Question: at which pressure does the lattice parameter a of AlB7N8 (Cm) reach 13.7106 Å, within 0.0800 Å? Calculations with PBE+D3(BJ) in VASP are used to find out. We can set up runs at 0, 1, 2 and 4 GPa and at no other setting.

First run at 0 GPa: 14.2007 Å. So far the value is too high. Known from physics: pressure usually shortens the lattice parameters. Next run uses 1 GPa and gives 13.7080 Å. This meets the target of 13.7106 Å. Search ends. By interpolation, the 13.7106 Å mark falls near 0.99 GPa.